The target is a bulk modulus of 73.3 GPa, with a tolerance of 3.0 GPa. The candidates are 9 crystals of the Cu3Au type. The bulk modulus comes from PBEsol calculations in VASP 6.6.1, one crystal at a time.

The table lists the mean nearest-neighbour distance of each candidate, taken from earlier calculations.

```
candidate  mean nearest-neighbour distance (Å)
CeSn3                                    3.279
NbZn3                                    2.742
Ag3Rh                                    2.815
VAu3                                     2.862
Al3Rh                                    2.718
TaCu3                                    2.663
HfIr3                                    2.772
ZrZn3                                    2.834
Co3Ag                                    2.568
```

Within crystals of the Cu3Au type, the bulk modulus is mostly lower where the mean nearest-neighbour distance is larger. Earlier results show this trend. It guides which candidate comes next.

Starting with NbZn3 gives 140.2 GPa. The result is above the target. The next candidate should have a larger mean nearest-neighbour distance. VAu3, at 2.862 Å, gives 162.2 GPa. The run for VAu3 went the wrong way. The mean nearest-neighbour distance evidently does not settle the outcome by itself. With the result above the target, CeSn3 is selected next for its larger mean nearest-neighbour distance of 3.279 Å. This yields 71.8 GPa. This crystal is the match. The search took three runs.